At which biaxial strain in the (0001) plane does the strain normal to the plane of Sc2GaInO6 (P-3m1) come to −1.4 %, within 0.1 %? Calculations with PBEsol in VASP are used to answer this. Results can be obtained for -2, -1, +1 and +2 %, and for no setting in between or beyond.

The first run, at −2 %, gives 1.2 %. The last result is too high. Given that a crystal that is stretched in a plane usually gets thinner across it, the search moves to +1 %. This setting yields −0.7 %. From a straight line through the two latest points, the target lies at about +2.1 %. At +2 %, the nearest setting, the result is −1.4 %. With this result the target of −1.4 % is met within the tolerance, after three runs in total.

For reference, all runs are tabulated below in the order of execution.

\begin{tabular}{lr}
\hline
strain (\%) & normal strain (\%) \\
\hline
-2 & 1.2 \\
1 & -0.7 \\
2 & -1.4 \\
\hline
\end{tabular}